Search among 9 crystals of space group Pm that contain oxygen for a band gap of 4.12 eV, within 0.09 eV. Each candidate is calculated separately with PBE+U, using SIESTA. Before these calculations, the structures were relaxed with PBEsol.

The following table lists the mean atomic mass of the candidates, which is known beforehand.

```
candidate   mean atomic mass (u)
HfGeSn2O8                     51
HfSi2GeO8                     36
Ti2SnPb3O9                    65
Li6VPO8                       16
Ta3VO10                       54
Ta3NbO10                      57
Hf2TiSiO8                     47
HfTi2GeO8                     40
Zr2HfGeO8                     47
```

The choice is guided by earlier results for crystals of space group Pm that contain oxygen: in these, a higher mean atomic mass mostly comes with a smaller band gap.

The search begins with Ti2SnPb3O9, which gives 2.51 eV. The last result is too low, so the next candidate has a lower mean atomic mass: HfTi2GeO8, with 40 u. It gives 3.44 eV. To raise the result, HfSi2GeO8 is taken next, with a lower mean atomic mass of 36 u. It gives 3.56 eV. Linear estimate: mean atomic mass about 17 u. Nearest remaining candidate: Li6VPO8, 16 u. Result: 4.16 eV. The tolerance is met, and the search ends with this crystal.